The aim is to find the biaxial strain in the (100) plane at which the minimum direct gap of CaCdF4 (P4/mmm) reaches 4.282 eV, within 0.007 eV. Calculations with PBE in VASP 6.6.1 are used. Calculations are available only at -1.6, -0.8, 0, +0.8 and +1.6 %.

We start at 0 % and obtain 4.229 eV. This lies below the target. To find the direction, a second run is made at +1.6 %, which gives 4.147 eV. The last two runs, joined by a straight line, point to about -1.03 %. The nearest setting, -0.8 %, gives 4.256 eV. A straight line through the two latest results meets the target near -1.37 %, so -1.6 % is run next. It gives 4.279 eV. The result meets the target of 4.282 eV within tolerance, so the search stops here, after four runs.

All runs so far, in chronological order:

```
strain (%)  minimum direct gap (eV)
0                             4.229
1.6                           4.147
-0.8                          4.256
-1.6                          4.279
```